**Finding a crystal with the required mean nearest-neighbour distance among crystals that contain silicon**

Problem: which of the 13 crystals that contain silicon has a mean nearest-neighbour distance of 1.916 Å, to within 0.030 Å? The mean nearest-neighbour distance is calculated with PBEsol in GPAW, one candidate at a time. The candidates are listed below with their mean atomic mass, which is known beforehand.

| candidate | mean atomic mass (u) |
|---|---|
| TiSi5C6 (P3m1) | 22 |
| VW2Si3Ge3 (Cm) | 80 |
| W2Mo4Si3 (C2) | 93 |
| LuOs2Si2 (I4/mmm) | 122 |
| TaSi2B (P3m1) | 62 |
| ZrHf3Si4Se2S2 (I4mm) | 80 |
| ZrVCo4Si4 (C2/m) | 49 |
| WSi3C4 (P-43m) | 40 |
| Sc2SiGe (Amm2) | 48 |
| Si5Sn3 (Amm2) | 62 |
| Mg3SiGe2N6 (P31m) | 28 |
| Hf4W3MoSi8 (Pm) | 99 |
| Cs2SiCl5F (I4mm) | 54 |

Among crystals that contain silicon, a higher mean atomic mass has mostly gone with a larger mean nearest-neighbour distance in earlier results, and we use this to choose. Starting with TaSi2B, the calculated mean nearest-neighbour distance is 2.288 Å. Too high. We therefore take TiSi5C6, whose mean atomic mass is lower (22 u), and obtain 1.902 Å. This is the crystal we were looking for, so the search ends here.